The target is a density of states at the Fermi level of 0.520 states/eV per atom, with a tolerance of 0.020 states/eV per atom, among 13 crystals that contain tungsten. Each candidate is calculated in turn with PBEsol in CP2K.

The table below lists the mean nearest-neighbour distance of each candidate, taken from earlier calculations.

| candidate | mean nearest-neighbour distance (Å) |
|---|---|
| IrW (P4/nmm) | 2.69 |
| Ti3W3SiGe2 (P-62m) | 2.56 |
| RuWSi3Ge (P4mm) | 2.53 |
| AlW (Cmme) | 2.68 |
| WC (WC type) | 2.19 |
| TaWSi3Ge (P4mm) | 2.64 |
| WMoSi3Ge (P4mm) | 2.60 |
| TaWCN (Cm) | 2.17 |
| CuW (Cmme) | 2.54 |
| VWSi3Ge (P4mm) | 2.55 |
| PtW (P4/nmm) | 2.71 |
| AgW (Cmme) | 2.70 |
| WSiC2 (P3m1) | 1.93 |

Within crystals that contain tungsten, earlier results point to a higher density of states at the Fermi level for those with a larger mean nearest-neighbour distance, in most cases. This serves as a guide in the search.

The first candidate is RuWSi3Ge, and its density of states at the Fermi level comes out as 0.469 states/eV per atom. With the result too low, WMoSi3Ge follows, having a larger mean nearest-neighbour distance of 2.60 Å. It gives 0.112 states/eV per atom. The result for WMoSi3Ge moved away from the target, against the rule of thumb, so mean nearest-neighbour distance is not all that counts. The search goes on. Since the value is below the target, a candidate with a larger mean nearest-neighbour distance is chosen: AgW, at 2.70 Å. Its result is 0.462 states/eV per atom. Too low. The search turns to PtW, whose mean nearest-neighbour distance of 2.71 Å is larger, and finds 0.527 states/eV per atom. That makes it the crystal sought, and the search stops after four runs.